Finding the strain along [110] under uniaxial stress that gives LaTeCl (P4/nmm) a chosen minimum direct gap

Here the task is to find the strain along [110] under uniaxial stress that brings the minimum direct gap of LaTeCl (P4/nmm) to 0.944 eV, with a tolerance of 0.008 eV. The runs are done with SCAN in VASP. For this question I work with the settings -3.6, -2.4, -1.2 and 0 % only, because those are the ones at which a run can be done.

I begin at -1.2 %, which gives 0.959 eV. That is too high, and a single run does not tell me which way to go, so I try -3.6 % next. This gives 0.876 eV.

Since the results at -3.6 % and -1.2 % bracket the target, the next run is at -2.4 %, between them. This gives 0.918 eV. Between -2.4 % and -1.2 % there is no further setting to try, and the target 0.944 eV lies between their results. Neither result is within the tolerance. I take -1.2 % as the closest, giving 0.959 eV, and estimate by a straight line that -1.6 % would hit the target.